Using SevenNet with SevenNet-l3i5, we search for the biaxial strain in the (0001) plane at which the volume per atom of SiSn (P3m1) equals 27.528 Å³ within 0.030 Å³. The runs are restricted to -1.5, -1, -0.5 and 0 %, and no other settings can be used.

The first run, at 0 %, gives 28.144 Å³. The current value is too high, and stretching a crystal usually gives it more volume. This points towards -1 %, where the result is 27.735 Å³. From a straight line through the two most recent points, the target lies near -1.51 %. At -1.5 %, the nearest available setting, the result is 27.532 Å³. The target of 27.528 Å³ is met within the tolerance, and the search ends here.